Search over the pressure for a target change in volume per atom of Cd5Te3Se2 (I-4m2)

The aim was to find the pressure at which the change in volume per atom of Cd5Te3Se2 (I-4m2) reached -6.4 % within 0.3 %. This was determined from PET-OMat-S calculations in UPET. The grid of settings comprised 1, 2, 3 and 4 GPa only.

The initial setting was 4 GPa, giving -8.2 %. A value that was too low came from the first run, which used an extreme setting. The remaining settings all lay on one side, so 2 GPa was taken next, with a result of -4.6 %. A linear estimate from the last two runs placed the target near 3.0 GPa, so the next run was made at 3 GPa, the closest available setting. It gave -6.5 %. This agreed with the target of -6.4 % within the tolerance, and no more runs were needed after three runs.